On the dependence of the density of states near the Fermi level of Nb3AlC2 (P6_3/mmc) on biaxial strain in the (0001) plane

At which biaxial strain in the (0001) plane does the density of states near the Fermi level of Nb3AlC2 (P6_3/mmc) reach 0.21 states/eV per atom, within 0.01 states/eV per atom? Calculations with r2SCAN in the unnamed code are used to answer this. Calculations are available at -2, -1, 0, +1 and +2 % and at no other settings.

We begin at +2 %, where the calculation yields 0.33 states/eV per atom. Too high a value from the first run, made at the end of the available range, leaves only one direction open. The next run therefore uses +1 % and gives 0.30 states/eV per atom. The linear estimate from the last two runs is about -2.0 %, and the nearest available setting, -2 %, yields 0.21 states/eV per atom. With this result inside the tolerance, the search stops here, having taken three runs.

All runs described above are collected in the following table, in the order in which they were carried out.

```
strain (%)  DOS within 0.4 eV of the Fermi level (states/eV per atom)
2                                                                0.33
1                                                                0.30
-2                                                               0.21
```